## Finding the pressure that gives AuCl3 (P2_1/c) a chosen lattice parameter c

Our goal: tune the pressure until the lattice parameter c of AuCl3 (P2_1/c) comes to 6.02 Å, to within 0.01 Å. Each run is a PET-MAD-S 1.6+D3(BJ) calculation done in UPET. The list of possible settings is short: 0, 0.5, 1, 1.5 and 2 GPa. Nothing outside that list can be run.

The first run is at 2 GPa, and it gives 5.98 Å.

Here the physics tells us where to go: pressure usually shortens the lattice parameters. Our value is too low, so we step to 1.5 GPa and get 6.02 Å. Close enough, so no further runs are needed.